The aim is to find, among 10 crystals of space group P4/mmm, a crystal whose elastic constant C11 is 215 GPa to within 10 GPa. Each candidate is calculated in turn with PBEsol using VASP.

Earlier calculations already give the volume per atom for every candidate, as listed here:

| candidate | volume per atom (Å³) |
|---|---|
| TiAl2Cu | 14.31 |
| Al3RhIr2 | 13.29 |
| CoNi | 10.38 |
| Co2AuSn | 14.02 |
| AlCo2Ir | 11.81 |
| Ca2ZrTiO6 | 12.57 |
| Rb2CaZnF6 | 15.77 |
| Al5Ni4Pt | 12.25 |
| Co2RuMo | 12.04 |
| HfMoC2 | 11.07 |

In earlier results for crystals of space group P4/mmm, those with a larger volume per atom have mostly had a lower elastic constant C11, and this guides the choice here.

The search begins with AlCo2Ir, for which the elastic constant C11 is 466 GPa.

The result is too high, so a crystal whose volume per atom is larger comes next. That is TiAl2Cu (14.31 Å³), which gives 213 GPa.

This is the one we were after, which ends the search after two runs.